### The share of Pb replaced by Sn at which CsPbBr3 (cubic perovskite) attains a specified lattice parameter a

For CsPbBr3 (cubic perovskite), the question is which share of Pb replaced by Sn yields a lattice parameter a of 5.840 Å, within 0.005 Å. The answer is sought through PBEsol calculations performed with GPAW. Calculations are available only at the following settings: 0, 25, 50, 75 and 100 %.

At 0 %, the initial calculation yields 5.869 Å. An extreme setting was used for the first run, and the resulting value exceeded the target. The remaining settings all lie on one side of it. Of these, 50 % came next and gave 5.816 Å. A straight line through the last two runs reaches the target at about 27 %. The nearest available setting, 25 %, gives 5.843 Å. The value is sufficiently close to the target of 5.840 Å, and the search is complete after three runs.